The task is to find the share of S replaced by Se at which Mo4Te5S3 (Cm) has a density of 6.8 g/cm³. A result within 0.1 g/cm³ counts. We use r2SCAN+rVV10 in VASP 6.6.1. Runs are possible at 0, 33.3, 66.7 and 100 %, and at no other setting.

We begin with a run at 33.3 %. It returns 7.0 g/cm³. Too high. We need a second point to see which way the value moves. At 66.7 % it is 7.1 g/cm³. The value moved away from the target. We reverse and run at 0 %. This gives 6.8 g/cm³. This is within the tolerance, and the search ends. In total we made three runs.